# Search over biaxial strain in the (0001) plane for a target in-plane stress in GaAlP2 (P3m1)

The aim here is to find the biaxial strain in the (0001) plane at which the in-plane stress of GaAlP2 (P3m1) reaches -2.031 GPa within 0.400 GPa, using r2SCAN calculations in GPAW. Runs are available at -2, -1, +1 and +2 % and at no other settings, which means the setting in question can only be one of these.

The first run, at -2 %, gives -4.449 GPa. It is known that more stretching needs more tensile stress. With the current value too low, this pointed the search toward +1 %, and the run there gave 2.023 GPa. A linear estimate from the last two results places the target near -0.9 %. The closest setting available is -1 %, where the value is -2.152 GPa. The result is within the tolerance of the target, which concludes the search.